The biaxial strain in the (11-20) plane required for a chosen band gap in Sr6Li2SbAsO12 (R-3)

In this exercise, the biaxial strain in the (11-20) plane is varied until the band gap of Sr6Li2SbAsO12 (R-3) equals 4.82 eV within 0.01 eV. The values are calculated with HSE06@PBE using GPAW 26.7.0. The crystal structures used here had previously been relaxed with r2SCAN. Calculations are available only at the following settings: -1.6, -0.8, 0, +0.8 and +1.6 %.

A first calculation at -1.6 % gives a value of 5.03 eV.

The first run was made at the extreme setting, and the value obtained is too high. Only settings on one side remain, so 0 % is taken next. It gives 4.90 eV.

A linear estimate from the last two results places the target near +0.98 %. We therefore run at +0.8 %, the nearest setting available, and obtain 4.82 eV.

The result is within the tolerance, so the target of 4.82 eV is met and no further runs are needed.